# The volume per atom of crystals of space group Im-3m and a search for a set value

Among 11 crystals of space group Im-3m, we search for a volume per atom of 12.073 Å³, with a tolerance of 0.500 Å³. The volume per atom is calculated for one candidate after another, with PBEsol in VASP. Below is the known mean atomic mass for each candidate.

| candidate | mean atomic mass (u) |
|---|---|
| Ca3Ag8 | 89 |
| GeAs3 | 74 |
| Cs3RbF4 | 70 |
| Ca3Cu8 | 57 |
| Pd3Sn7 | 115 |
| Ti4Fe3Co | 52 |
| Zn4Cd3Ag | 88 |
| Ca3Au8 | 154 |
| Cs4BrCl3 | 90 |
| Y4CdHg3 | 134 |
| Ti3Co5 | 55 |

Earlier results for crystals of space group Im-3m show a trend. Those with a higher mean atomic mass mostly have a larger volume per atom. I used this to choose the next candidate. Our first candidate is Ca3Au8, with a calculated volume per atom of 21.561 Å³. This is too high. So we pick a crystal with a lower mean atomic mass: Pd3Sn7, with 115 u. It gives 22.115 Å³. For Pd3Sn7, the result went the wrong way. The rule of thumb does not hold here. The mean atomic mass alone does not decide the result. The search goes on. Since the result is too high, we look for a lower mean atomic mass. Ca3Cu8 has 57 u. Its result is 16.352 Å³. The result is above the target. The next candidate should have a lower mean atomic mass. We choose Ti4Fe3Co, at 52 u. It gives 12.423 Å³. That matches the target of 12.073 Å³ within the tolerance. The search ends with this crystal.